To find which of 13 crystals that contain magnesium reaches a band gap of 2.4 eV, to within 0.2 eV, the candidates go through HSEsol calculations in VASP one at a time. The atomic positions and cell shapes were taken from r2SCAN relaxations done beforehand.

For each candidate, the table below gives its mean atomic mass, which is known beforehand.

| candidate | structure | mean atomic mass (u) |
|---|---|---|
| MgZn5Te5S | P3m1 | 85.1 |
| MgTiO3 | R-3 | 24.0 |
| MgSnO2 | P4_2mc | 43.8 |
| Mg2Si | antifluorite | 25.6 |
| MgCl2 | Pna2_1 | 31.7 |
| MgSb2O6 | P4_2/mnm | 40.4 |
| Mg6Te2Se3S | P3m1 | 55.8 |
| K3MgCd2F9 | P-3m1 | 35.8 |
| MgGeAs2 | P3m1 | 61.7 |
| Mg2ZnCd2O5 | Cm | 41.9 |
| Mg3Zr2O7 | Cmc2_1 | 30.6 |
| MgZn2S3 | Cm | 41.9 |
| Mg5Te4S | I-4m2 | 66.4 |

A pattern from earlier results for crystals that contain magnesium helps here: those whose mean atomic mass is higher mostly have a band gap that is smaller.

We begin with MgSb2O6. Its band gap comes out as 3.1 eV. The result lies above the target. We move to a crystal with a higher mean atomic mass, MgSnO2 (43.8 u), and get 1.7 eV. Since the result is too low, the search turns to Mg2ZnCd2O5, whose mean atomic mass is lower at 41.9 u. Its result is 2.3 eV. That matches the target of 2.4 eV within the tolerance, so the search ends with this crystal.